For BiSb3Te6 (single layer), we are looking for the biaxial strain in its plane that gives a film height of 7.346 Å within 0.008 Å. Each run is a PBEsol calculation in GPAW. Runs are only possible at 0, +0.5, +1 and +1.5 %.

We started at 0 % and got 7.402 Å. A value that is too high from the very end of the range narrows things down to one side. Our next run therefore used +0.5 %, and it returned 7.363 Å.

Since the last step was in the right direction but too short, we pushed on to +1 %, which gives 7.324 Å. Settings +0.5 % and +1 % are neighbours, and the target of 7.346 Å lies between their results, but neither result is within the tolerance. The closest is +0.5 %, with 7.363 Å. A straight line between the two results reaches 7.346 Å at about +0.72 %.